**Adjusting the pressure to reach a target volume per atom in ZrSiO4 (R-3m)**

The task was to determine the pressure that brings the volume per atom of ZrSiO4 (R-3m) to 22.4 Å³ within 0.1 Å³. I used PBE in VASP for this. Only the settings 0, 2, 4 and 6 GPa can be run, and no values in between.

A first run at 0 GPa gave a value of 22.9 Å³. With the result too high, I relied on the fact that pressure lowers the volume per atom. That points towards 4 GPa, which gave 22.0 Å³. On a straight line through the two latest runs, the target falls at about 2.2 GPa. The run at 2 GPa, the closest available, gave 22.4 Å³. With 22.4 Å³ at 2 GPa, the target of 22.4 Å³ is met, after three runs.

Below is a table of all the runs mentioned, kept in their original order.

| pressure (GPa) | volume per atom (Å³) |
|---|---|
| 0 | 22.9 |
| 4 | 22.0 |
| 2 | 22.4 |